The aim is to identify, among 10 mercury-doped crystals, a crystal whose change in volume per atom is 2.491 % within 0.100 %. Candidates are calculated sequentially with PBEsol, using VASP.

Earlier calculations give the following values of distance to the site's neighbours for the candidates.

```
candidate	crystal structure	defect	mean distance to neighbours (Å)
AlIn5N6	Cm	Hg-doped, cell of 36 atoms	2.28
GaAlN2	Pmc2_1	Hg-doped, cell of 32 atoms	2.22
GaInP2	P3m1	Hg-doped, cell of 36 atoms	2.53
InAgAsCl	I2_12_12_1	Hg-doped, cell of 32 atoms	2.83
InAuSb2	P3m1	Hg-doped, cell of 36 atoms	2.84
Al3GaO6	R3	Hg-doped, cell of 40 atoms	2.23
AlGa2InP4	P-42m	Hg-doped, cell of 32 atoms	2.51
CaTaAlO5	C2/c	Hg-doped, cell of 32 atoms	2.13
AlGaO3	R3c	Hg-doped, cell of 40 atoms	2.24
K2AlF5	P4/mmm	Hg-doped, cell of 32 atoms	2.16
```

Earlier results show that for mercury-doped crystals the change in volume per atom is mostly smaller when the distance to the site's neighbours is larger. The choice of candidates follows this trend. The first candidate is Hg-doped K2AlF5, with a calculated change in volume per atom of 5.492 %. Since the value exceeds the target, the search moves to a larger distance to the site's neighbours and takes Hg-doped AlGa2InP4 (2.51 Å). Its result is 1.140 %. Since the value falls short of the target, the search moves to a smaller distance to the site's neighbours and takes Hg-doped AlGaO3 (2.24 Å). Its result is 2.555 %. The value is within the tolerance of the target, so this is the crystal that was looked for, and three runs were needed.